# Search over pressure for a target change in volume per atom of GaN (wurtzite)

To find out which pressure brought the change in volume per atom of GaN (wurtzite) to -4.688 % (within 0.200 %), I did a series of calculations in VASP with PBEsol. The calculations could only be run at 3, 6, 9 and 12 GPa.

I started at 3 GPa, which gave -1.527 %. The result from the first run, made at an end setting, was too high. Because no setting existed past that end, the search could only continue in one direction, and 6 GPa gave -2.939 %.

The last two runs, joined by a straight line, pointed to about 9.7 GPa. The closest setting I could use was 9 GPa, and it gave -4.252 %. The last step had gone the right way but not far enough, so the next run was at 12 GPa, further on. It gave -5.473 %. The search ended without a match. -4.688 % lay between the results for the neighbouring settings 9 GPa and 12 GPa, yet both missed it by more than the tolerance. I reported 9 GPa, which gave -4.252 %, as the closest. Linear interpolation between the two put the target at roughly 10.1 GPa.